Films that contain germanium with a given ionisation energy

For 8 films that contain germanium, the question is which one has an ionisation energy of 5.05 eV within 0.10 eV. Runs use vdW-DF2 with SIESTA, one crystal at a time. All crystal structures are those relaxed with PBE before the present runs. For each candidate, the band gap is known from earlier calculations:

| candidate | crystal structure | film | band gap (eV) |
|---|---|---|---|
| TiGeO4(010) | Cmmm | 6.5 Å | 1.727 |
| ZnGeN2(11-20) | R3m | 6.4 Å | 0.698 |
| GeSnS2(010) | Cm | 7.9 Å | 1.043 |
| SiGe(001) | Pmma | 11.2 Å, H-capped | 1.373 |
| GeSnO4(010) | Cmmm | 6.6 Å | 1.073 |
| ZnGeSeC(11-20) | R3m | 7.1 Å | 0.545 |
| SiGe2(100) | I-4m2 | 6.0 Å, H-capped | 1.477 |
| SiGeO4(110) | C222_1 | 15.2 Å | 3.821 |

Earlier results for films that contain germanium show that those with a larger band gap mostly have a higher ionisation energy. This trend guides the choice of candidates, and it applies only to films that contain germanium.

Starting with SiGe(001), the calculated ionisation energy is 5.19 eV. The next candidate, GeSnO4(010), has a smaller band gap of 1.073 eV and gives 7.86 eV. GeSnO4(010) does not follow the rule of thumb, and the band gap evidently is not all that matters. The search goes on. The next candidate, ZnGeSeC(11-20), has a smaller band gap of 0.545 eV and gives 5.08 eV. This crystal is the one that was looked for. No further candidates are checked.